### Target transverse strain for GaP (zinc blende) through adjustment of the strain along [001] under uniaxial stress

The question here is at which strain along [001] under uniaxial stress the transverse strain of GaP (zinc blende) reaches 0.24 %, within 0.05 %. We answer it with LDA calculations in the unnamed code. We can run the calculation at -1.6, -0.8, +0.8 and +1.6 %, and at no other setting.

Our starting point is +0.8 %, which gives -0.24 %. The result so far is too low, and a crystal that is stretched in one direction usually shrinks across it. On that basis the search continues with -1.6 %, which returns 0.51 %. Drawing a straight line through the last two results, we expect the target at about -0.74 %. The nearest setting we can use is -0.8 %, and it gives 0.25 %. This is within the tolerance, so the search ends here.